The aim is to identify which of 13 crystals of space group I4mm has a Debye temperature of 344.40 K, to within 20.00 K. The Debye temperature is calculated with MACE-MPA-0+D3(BJ) in MACE 0.3.16, one candidate at a time.

The following table lists the known mean atomic mass of each candidate.

```
candidate     mean atomic mass (u)
Y4Cu4Se3SO4                  58.92
Ba2Ca2BiAsS                  95.83
Na2InAgO2                    50.11
Y2Bi3SbBr2O8                 75.89
SrLi2TaNbO7                  40.61
ScBiTeO2                     82.71
Sr3HfGeO7                    52.16
BaLaGaO4                     58.57
Y2Sc4InN7                    40.75
Ti2SnPbO6                    51.76
Sr3HfSnO7                    56.00
Sc3AlGaN5                    30.16
YSc7In4N12                   42.96
```

As earlier results for crystals of space group I4mm show, those with a higher mean atomic mass mostly have a lower Debye temperature, and this relationship informs the order in which candidates are examined. The calculation for Sr3HfGeO7, taken first, gives 502.83 K. To lower the result, a candidate with a higher mean atomic mass is selected, namely Y4Cu4Se3SO4 (58.92 u). It yields 311.43 K. The straight line defined by the last two results reaches the target at a mean atomic mass of approximately 57.76 u. The next calculation is therefore made for BaLaGaO4, whose mean atomic mass of 58.57 u is closest, and gives 403.02 K. The search ends here without success. On the basis of the results so far and the rule that directed the search, the wanted crystal would have a mean atomic mass between 58.57 u and 58.92 u. Among the candidates not yet tried, none lies in this interval. The closest value reached was Y4Cu4Se3SO4's, 311.43 K.